This record addresses the following question: at which share of Pb replaced by Sn does the lattice parameter a of PbSe (rock salt) reach 6.16 Å, within 0.01 Å? The answer is determined by calculations with PBE in GPAW. The search is restricted to the computed settings, namely 0, 25, 50, 75 and 100 %.

At 75 %, the initial calculation yields 6.09 Å.
The value is lower than required. A second run, at 100 %, is needed to see which way it changes, and it gives 6.05 Å.
A linear estimate from the last two results places the target near 31 %. The closest setting, 25 %, gives 6.18 Å.
The target lies between the results at 25 % and 75 %, so the next run is made at 50 %, between them. It gives 6.13 Å.
For this entry no available setting is accepted. The target, 6.16 Å, falls between the results at 25 % and 50 %, two neighbouring settings, and neither is within the tolerance. The closest value, 6.18 Å, comes from 25 %. On a straight line between the two results the target corresponds to about 35 %.